Which shear strain between [001] and [010] gives Al2Ga2AsP3 (Amm2) the wanted minimum direct gap

We search for the shear strain between [001] and [010] that brings the minimum direct gap of Al2Ga2AsP3 (Amm2) to 2.162 eV, allowing 0.004 eV, using HSE06@PBE in GPAW. All crystals entered the calculations in structures previously relaxed with PBEsol. The available runs cover 0, +1.8, +3.6 and +5.4 % and no other settings.

The first run, at 0 %, gives 2.168 eV. Run one was made at the edge of the available settings. Its value was too high, which leaves settings on one side only. Setting +1.8 % comes next and gives 2.159 eV. With this, the target is met and the search is complete.